Search over thickness of a hydrogen-capped film with (001) faces for a chosen minimum direct gap of Ge (diamond)

The target was a minimum direct gap of 1.240 eV for Ge (diamond), within 0.070 eV, reached by varying the thickness of a hydrogen-capped film with (001) faces. The calculations used PBEsol in Quantum ESPRESSO. Runs were possible only at 4.3, 8.5, 12.8 and 17.1 Å.

At 12.8 Å, the first run gave 0.868 eV. The value was below the target. With a single run the direction was unknown, so a second run followed at 8.5 Å, giving 1.218 eV. As this lay within the tolerance, the search stopped here, having used two runs.